Our aim is to find the pressure at which Ni2CuSn (F-43m) has a density of 9.73 g/cm³, within 0.02 g/cm³. To this end we carry out a series of PBEsol calculations in Quantum ESPRESSO 7.5. The calculations, however, can be carried out only at 0, 1.5, 3, 4.5 and 6 GPa, so any answer has to come from among these settings.

Our first run is made at 3 GPa and returns 9.82 g/cm³.

So far the result is too high. Physics tells us that pressure raises the density, and following that hint we move to 1.5 GPa, where the value comes out at 9.74 g/cm³. The result therefore lies close enough to the target of 9.73 g/cm³, and we stop after two runs.